The question addressed by these PBE calculations in VASP 6.6.1 is at which biaxial strain in the (010) plane the band gap of Ge2Bi2Te5 (Cm) equals 0.203 eV, within a tolerance of 0.006 eV. Only the settings 0, +1, +2 and +3 % were available for the runs.

At +3 %, the first calculation gives a value of 0.326 eV. The opening run sat at one end of the available settings, and the value it produced was too high. The remaining candidates all lie on one side, so +1 % comes next. Its result is 0.249 eV. From the last two runs, a linear estimate puts the target at about -0.2 %. The closest setting available is 0 %, and there the result is 0.205 eV. Since this falls within the tolerance, the search is finished.